A search was made for the pressure at which the mean nearest-neighbour distance of Rh (fcc) equals 2.691 Å to within 0.003 Å, using r2SCAN as implemented in GPAW. Calculations are available only at 0, 5, 10 and 15 GPa, so the search is confined to these settings.

Starting at 0 GPa, the calculation gives 2.701 Å. Because pressure usually brings the atoms closer together, a result that is too high points to the side of the range where 10 GPa lies, and the run at that setting gave 2.671 Å. According to a linear estimate from the last two runs, the target lies near 3.3 GPa. At 5 GPa, the nearest setting available, the calculation yields 2.685 Å. Between 0 GPa and 5 GPa, two adjacent settings among those available, the result passes through the target of 2.691 Å without either one falling within the tolerance. Of these, 5 GPa is closer, at 2.685 Å, and linear interpolation suggests the target would be met at about 3.1 GPa.